The aim was to find which of 11 crystals that contain molybdenum has a formation energy of -0.6534 eV/atom, within 0.0400 eV/atom. Candidates were calculated one after another using PBE in Quantum ESPRESSO. For each candidate, the mean nearest-neighbour distance has been calculated previously. The values are collected below.

```
candidate  structure  mean nearest-neighbour distance (Å)
HfMo2Si2      I4/mmm                               2.5092
Hf2Mo2CN3       P3m1                               2.2271
WMoO4        P-42_1m                               1.9957
VMoSi2          Cmmm                               2.4829
TiMoN2         P-3m1                               2.1462
AlRu2Mo       P4/mmm                               2.6472
TiMo7           P2/m                               2.7210
Ru11Mo           R32                               2.6528
MoGe2         I4/mmm                               2.6910
NiMo2       fluorite                               2.4891
MoP          WC type                               2.4609
```

Earlier results for crystals that contain molybdenum show that those with a larger mean nearest-neighbour distance mostly have a higher formation energy. This trend guides the choice of candidates.

We started with WMoO4, which gave -1.9001 eV/atom.

Since the value was below the target, we chose a crystal with a larger mean nearest-neighbour distance. The choice was MoP, at 2.4609 Å, which gave -0.6845 eV/atom.

It is therefore the crystal that was looked for. The search required two runs.